The following question is considered: at which pressure is a lattice parameter b of 8.647 Å obtained for TiSiGe (Fdd2), within 0.004 Å? It is answered by calculations with PBE in VASP 6.6.1. The settings open to calculation are restricted to 0, 1.5, 3 and 4.5 GPa.

The first run, at 0 GPa, gives 8.697 Å.

The value obtained so far is too high. Since pressure usually shortens the lattice parameters, the next run is made at 3 GPa, which gives 8.648 Å.

The deviation from the target of 8.647 Å is within the tolerance, so the search stops here, after two runs in all.